### Screening crystals that contain gallium for a target longitudinal speed of sound

The aim is to find which of 8 crystals that contain gallium has a longitudinal speed of sound of 6.335 km/s, within 0.100 km/s. The longitudinal speed of sound is calculated with PET-OMAD-S+D3(BJ) in UPET, one candidate at a time. For all candidates, the mean atomic mass is known in advance, as shown below.

| candidate | mean atomic mass (u) |
|---|---|
| Ga2In2SbAsP2 (Cm) | 78.46 |
| Ga4In4As7P (Pm) | 80.85 |
| Ga2SbAs (P-4m2) | 84.03 |
| AlGaInAs3 (Cm) | 72.72 |
| Al5GaP4N2 (Cm) | 29.71 |
| AlGa2P3 (I-4m2) | 43.23 |
| AlGa3SbAs3 (Amm2) | 72.83 |
| Al2Ga4PN5 (C2) | 36.16 |

The search is guided by a trend seen in earlier results for crystals that contain gallium, where a higher mean atomic mass mostly comes with a lower longitudinal speed of sound.

The first calculation, for Ga4In4As7P, yields a longitudinal speed of sound of 4.335 km/s. Since the last result is too low, AlGa2P3 is chosen next for its lower mean atomic mass of 43.23 u. The calculation gives 6.280 km/s. This crystal meets the requirement, and the search is complete after two runs.